Target density of states at the Fermi level for NbS2 (single layer): a scan over biaxial strain in its plane

This search looks for the biaxial strain in its plane that brings the density of states at the Fermi level of NbS2 (single layer) to 0.914 states/eV per atom. A deviation of up to 0.008 states/eV per atom is accepted. All runs use PBEsol in VASP. Only the settings 0, +1, +2 and +3 % were available for the runs.

Run one is at 0 %, with a result of 0.868 states/eV per atom. Since the first setting lies at one end of the range, a result that is too low leaves only one side open. The search moves to +1 %. This run gives 0.909 states/eV per atom. The tolerance is met, and the search stops after two runs.